# Finding the pressure that gives CrPCl (P-6m2) the mean nearest-neighbour distance we want

We now use VASP 6.6.1 and rev-vdW-DF2 to find out at what pressure the mean nearest-neighbour distance of CrPCl (P-6m2) comes to 2.381 Å, allowing a tolerance of 0.001 Å. Each calculation has to use one of the settings listed here: 0, 2, 4 and 6 GPa.

We begin at 0 GPa, which gives 2.397 Å. At the moment the value is too high. It helps to recall that pressure usually brings the atoms closer together. Following this, we choose 2 GPa, and the result is 2.390 Å. Fitting a straight line to the last two runs puts the target at about 4.6 GPa. Running at the nearest available setting, 4 GPa, we obtain 2.382 Å. This lies within the tolerance, so the search is finished after three runs.